## Selecting a crystal from crystals that contain barium by its maximum zone-centre phonon frequency without LO shift

To find which of 9 crystals that contain barium reaches a maximum zone-centre phonon frequency without LO shift of 931.9 cm⁻¹ within 20.0 cm⁻¹, the candidates are calculated in turn with PBEsol+D3 in SIESTA. The candidates are listed below together with their mean atomic mass, which does not need to be calculated.

| candidate | mean atomic mass (u) |
|---|---|
| BaClF (P4/nmm) | 64 |
| BaBr2 (Pnma) | 99 |
| BaNa3LuSe4 (P-43m) | 77 |
| BaF2 (fluorite) | 58 |
| BaSrO4 (Cmmm) | 48 |
| Ba2GeO4 (I4/mmm) | 59 |
| BaI2 (Pnma) | 130 |
| BaIF (P4/nmm) | 94 |
| BaBrF (P4/nmm) | 79 |

In earlier results for crystals that contain barium, the maximum zone-centre phonon frequency without LO shift mostly falls as the mean atomic mass rises, so that a higher mean atomic mass goes with a lower maximum zone-centre phonon frequency without LO shift. The candidates are chosen accordingly. The search begins with BaI2, which gives 116.4 cm⁻¹. The result is below the target. The search therefore moves to a crystal with a lower mean atomic mass, BaSrO4 (48 u), which gives 924.0 cm⁻¹. The search is complete after two runs, because this crystal matches the target within the tolerance.